### Tuning the electron affinity of Si (diamond) by varying the thickness of a hydrogen-capped film with (001) faces

We look for the thickness of a hydrogen-capped film with (001) faces that brings the electron affinity of Si (diamond) to 3.445 eV, with a tolerance of 0.030 eV, using WC calculations in GPAW. The crystal structures had been relaxed with PBE before these calculations were carried out. The set of available settings is limited to 5.5, 8.2, 10.9 and 13.7 Å.

The first calculation is made at 10.9 Å and gives 3.884 eV.

That value is too high, but a single run does not show in which direction to move. A second run at 5.5 Å gives 3.438 eV. This result is close enough to the target, so no further runs are needed.